This workflow searches 12 crystals of space group P4/mmm that contain oxygen for one whose elastic constant C13 equals 137.09 GPa to within 3.00 GPa, calculating candidates one after another with MACE-MPA-0 in MACE 0.3.16.

The following table gives the mean nearest-neighbour distance of the candidates, taken from calculations made earlier.

```
candidate    mean nearest-neighbour distance (Å)
Mg2ZrHfO6                                   2.17
Ba2NbRuO6                                   2.19
Sr2TiBiO6                                   2.17
BaNb2PbO6                                   2.24
EuZrSO2                                     2.36
YTiSO2                                      2.20
ZrGe2SnO6                                   2.21
Ba2MoPbO6                                   2.25
La2AlRuO6                                   2.07
KLuSn2O6                                    2.18
Ba2LaVCu2O8                                 2.11
ZrHgSeO2                                    2.37
```

The choice is guided by earlier results for crystals of space group P4/mmm that contain oxygen, where the elastic constant C13 is mostly lower when the mean nearest-neighbour distance is larger.

1. For Ba2NbRuO6, the first crystal calculated, the elastic constant C13 is 113.80 GPa.
2. Since the result lies below the target, a crystal with a smaller mean nearest-neighbour distance is taken next: Ba2LaVCu2O8, at 2.11 Å, which gives 56.91 GPa.
3. Here the rule of thumb fails: Ba2LaVCu2O8 moves the result away from the target, showing that the mean nearest-neighbour distance alone does not determine it. The workflow continues with another candidate. With the last result too low, La2AlRuO6 is chosen next for its smaller mean nearest-neighbour distance of 2.07 Å. Its calculation gives 138.19 GPa.

This crystal satisfies the target within the tolerance, which ends the search after three runs.